This search looks through 11 crystals of space group Pmm2 for a minimum direct gap of 0.39 eV, within 0.03 eV. I ran LDA calculations in CP2K for one candidate after another. Earlier calculations provide the mean nearest-neighbour distance for all candidates. I list them here.

```
candidate,mean nearest-neighbour distance (Å)
ZnCdSeS,2.4006
Cd4Te3Se,2.7079
Al3BAs2P2,2.2694
Sc3InN4,2.1122
Ga2In2AsP3,2.4126
AlInSbAs,2.5616
Cd6Te2SeS3,2.5893
Si7Sn,2.3571
HgPb3Te3S,2.8304
Si3Ge5,2.3773
Zn4Te3Se,2.5194
```

To choose among the candidates, I rely on earlier results for crystals of space group Pmm2, which show that those with a larger mean nearest-neighbour distance mostly have a smaller minimum direct gap.

I started with ZnCdSeS and obtained 0.82 eV. Since the value exceeds the target, I took Cd6Te2SeS3, whose mean nearest-neighbour distance is larger at 2.5893 Å. The result was 0.39 eV. With this result inside the tolerance, I have found the crystal, after two runs.